The question is which of 12 crystals that contain lutetium has a formation energy of -1.1165 eV/atom, within 0.1000 eV/atom. The formation energy is calculated for one candidate at a time with PBEsol in VASP. From earlier calculations, the following values of mean nearest-neighbour distance are available for the candidates:

\begin{tabular}{lrr}
\hline
candidate & structure & mean nearest-neighbour distance (Å) \\
\hline
Lu4MgHgS8 & F-43m & 2.55 \\
LaLuYScO6 & R3 & 2.17 \\
Lu3YPt4Sb4 & P-43m & 2.79 \\
LaLuSi2O7 & C2 & 1.75 \\
LaLuBiAs & R3m & 2.97 \\
LuScAl2O6 & P2\_1/c & 1.86 \\
LuTiN2 & P4/mmm & 2.22 \\
Lu3InP & Pm-3m & 2.73 \\
La2LuTaO7 & Cmmm & 2.14 \\
LuY2B6 & R-3m & 2.12 \\
Lu2Ga8Co & P4/mmm & 2.69 \\
LuScInN3 & I4mm & 2.27 \\
\hline
\end{tabular}

Earlier results for crystals that contain lutetium show that those with a larger mean nearest-neighbour distance mostly have a higher formation energy. This was used to guide the choice of candidates.

The search is started with La2LuTaO7. Its formation energy is found to be -3.3497 eV/atom. With the result below the target, Lu3YPt4Sb4 is calculated next, as its mean nearest-neighbour distance of 2.79 Å is larger. This yields -1.1917 eV/atom. This crystal matches the target of -1.1165 eV/atom within the tolerance and is taken as the result of the search.